This part of the work searches over share of N replaced by P for Y3InN4 (Pm-3m) until its density matches 4.936 g/cm³ to within 0.090 g/cm³, using r2SCAN calculations in GPAW. Only 0, 25, 50, 75 and 100 % are open to us as settings for the runs.

At 0 %, the starting point, the result is 6.393 g/cm³. A value that is too high from the very end of the range narrows things down to one side. Our next run therefore used 50 %, and it returned 5.242 g/cm³. A linear estimate from the last two runs points to about 63 %. The nearest available setting is 75 %, and it gives 4.873 g/cm³. This is close enough to the target of 4.936 g/cm³, and we stop after three runs.

For reference, the full set of runs follows in the order they were carried out.

\begin{tabular}{lr}
\hline
share replaced (\%) & density (g/cm³) \\
\hline
0 & 6.393 \\
50 & 5.242 \\
75 & 4.873 \\
\hline
\end{tabular}